The volume per atom of VO2 (I4/m) should reach 10.8 Å³ within 0.1 Å³. The pressure is varied to find the point. Method: PBE, program: VASP. The choice is limited to 0, 5, 10 and 15 GPa. Runs at other settings are not possible.

Starting point: 0 GPa. Result: 12.2 Å³.

Current value: too high. Since pressure lowers the volume per atom, the search moves toward 5 GPa. The run at 5 GPa gives 11.6 Å³.

By a straight line through the last two results, the target lies near 11.7 GPa. 10 GPa is the closest setting available. It yields 11.2 Å³.

The last two points on a straight line give about 15.0 GPa for the target. The run goes to 15 GPa, the nearest option, and gives 10.8 Å³.

The target was 10.8 Å³. This result is within the tolerance. No further runs are needed.